Goal: find which of 11 crystals that contain scandium has an electronic permittivity of 4.532, within 0.100. We calculate the electronic permittivity one candidate at a time with PBEsol in VASP.

Earlier calculations supply the band gap of the candidates. They appear in the following table.

| candidate | band gap (eV) |
|---|---|
| ScBO3 (R-3c) | 4.2 |
| Sc2Ge2O7 (C2/m) | 4.3 |
| ScTaSiGeO8 (I-4m2) | 3.8 |
| ScGaB2N4 (Cm) | 2.0 |
| Cs2NaScI6 (Fm-3m) | 2.2 |
| Sc2AlInN4 (P3m1) | 1.7 |
| ScAl2GaN4 (I-4) | 3.0 |
| Cs2NaScCl6 (Fm-3m) | 4.0 |
| ScNbF8 (Amm2) | 4.2 |
| ScGaO3 (R3m) | 2.1 |
| YScAl2N4 (P-42m) | 1.7 |

Among crystals that contain scandium, a larger band gap mostly goes with a lower electronic permittivity, according to earlier results. The search uses this to pick candidates. YScAl2N4 goes first, with an electronic permittivity of 6.239. The result lies above the target. Next is ScAl2GaN4, whose band gap is larger (3.0 eV), and it yields 5.705. We need a lower value and turn to Cs2NaScCl6, with a larger band gap of 4.0 eV. It returns 3.026. The result lies below the target. Next is ScTaSiGeO8, whose band gap is smaller (3.8 eV), and it yields 4.560. The result meets the target of 4.532, so this crystal is the answer.